### Which of the crystals of two elements has the wanted minimum direct gap?

Here the question is which of 15 crystals of two elements has a minimum direct gap of 0.58 eV, within 0.10 eV. To answer it, I calculate the minimum direct gap with HSEsol in the unnamed plane-wave code, one crystal at a time. The crystal structures used here had already been relaxed with PBE+D3(BJ).

I do not need to calculate the mean atomic mass. It is known for all candidates and listed here.

| candidate | mean atomic mass (u) |
|---|---|
| Sc2O3 (Fdd2) | 27.58 |
| ZrS2 (CdI2 type) | 51.78 |
| MoS2 (R3m) | 53.36 |
| V2O5 (P2_1/m) | 25.98 |
| InTe (R3m) | 121.21 |
| SnS2 (CdI2 type) | 60.94 |
| HfS2 (CdI2 type) | 80.87 |
| WS2 (R3m) | 82.65 |
| Bi2Te3 (R-3m) | 160.15 |
| Sb2O3 (Fdd2) | 58.30 |
| InSe (R3m) | 96.90 |
| In2O3 (Fdd2) | 55.53 |
| PbO (Pbcm) | 111.60 |
| InS (R3m) | 73.44 |
| Bi2O3 (Fdd2) | 93.19 |

For crystals of two elements, earlier results suggest that the minimum direct gap is mostly smaller where the mean atomic mass is higher. I let this guide the search. First I calculate Bi2O3, which gives 2.86 eV. That is too high, so I turn to a crystal with a higher mean atomic mass: Bi2Te3, whose mean atomic mass is 160.15 u. It gives 0.55 eV. This crystal meets the requirement, so no further candidates need to be checked.